The task is to find, among 13 crystals of space group Cm, a crystal whose mean nearest-neighbour distance is 2.417 Å to within 0.040 Å. Each candidate is calculated separately using UPET 0.3.1 with PET-MAD-S 1.6+D3(BJ). The candidates are listed below with their known values of mean atomic mass.

| candidate | mean atomic mass (u) |
|---|---|
| Al2In4AsPN4 | 56.3 |
| Al2InBN4 | 29.5 |
| GaInTeSe | 97.8 |
| Sc4AlGa3N8 | 33.0 |
| GaIn3TeSe3 | 97.3 |
| AlGa3Bi2As2 | 100.5 |
| CsGeBr2Cl | 80.2 |
| Bi2Sb2TeSe3S2 | 109.0 |
| Al6Sb3As2P | 59.0 |
| MoSeS | 69.0 |
| YGaIn2N4 | 55.5 |
| ZrHfSe2S2 | 82.0 |
| Al2BAsN4 | 24.5 |

Earlier results for crystals of space group Cm indicate that the mean nearest-neighbour distance tends to be larger when the mean atomic mass is higher, so I chose candidates with this in mind.

First I calculated GaIn3TeSe3, and the mean nearest-neighbour distance is 2.614 Å. Since the result is too high, I moved to ZrHfSe2S2, whose mean atomic mass is lower at 82.0 u. The result is 2.586 Å. The value is above the target. I therefore chose MoSeS, with its lower mean atomic mass of 69.0 u, and got 2.443 Å. This crystal is the one that matches the target of 2.417 Å, so the search is complete.